Aim: find the thickness of a film with (110) faces at which ZnO (zinc blende) has a mean nearest-neighbour distance of 1.935 Å, within 0.001 Å. The runs use rigid-ion Morse in LAMMPS 22 Jul 2025. For reference, the available settings are 6.4, 8, 9.7 and 11.3 Å, and no others.

A first calculation at 6.4 Å comes out at 1.913 Å.
Value too low on the first run, at the limit of the range. With only one side left to try, 8 Å is the obvious next step. It returns 1.924 Å.
Going the right way, though not yet far enough. At 11.3 Å the result is 1.935 Å.
That is within the tolerance of the target, so the search stops here after three runs.